This section determines the pressure at which NaI (rock salt) has a melting point of 1182.66 K, to within 20.00 K, using r2SCAN calculations in VASP. A machine-learned potential gave a first melting point, which was then corrected to r2SCAN. I could run the calculations only at the following settings: 0, 0.5, 1 and 1.5 GPa.

The first run, at 0 GPa, gave 871.67 K. Since the first result, taken at the outermost setting, was too low, only one direction was left to explore. The next run used 0.5 GPa and returned 1007.08 K.

The last two runs, joined by a straight line, point to about 1.15 GPa. I therefore calculated at 1 GPa and obtained 1136.59 K. Since the value moved toward the target but fell short, I went further, to 1.5 GPa, and obtained 1186.71 K. This falls within the tolerance, and the search was complete.